Let's find, for GaBP2 (P-4m2), the biaxial strain in the (001) plane at which the longitudinal speed of sound is 7.645 km/s, allowing 0.010 km/s either way. The calculations are done with PBEsol in Quantum ESPRESSO. Before guessing, remember that the setting can only be 0, +1, +2 and +3 %, because those are the runs we are able to do.

Starting with 0 %, the result is 7.735 km/s. Look at where we started: an end of the range, and the value was already too high. Only one direction is left, so we go to +2 %, which gives 7.556 km/s. From a linear estimate based on the last two runs, the target should be near +1.0 %, so the next run is at +1 %, the nearest available, giving 7.648 km/s. Here the result is inside the tolerance, and the search is done after three runs.

Below is every run from the steps above, kept in the order they happened.

| strain (%) | longitudinal speed of sound (km/s) |
|---|---|
| 0 | 7.735 |
| 2 | 7.556 |
| 1 | 7.648 |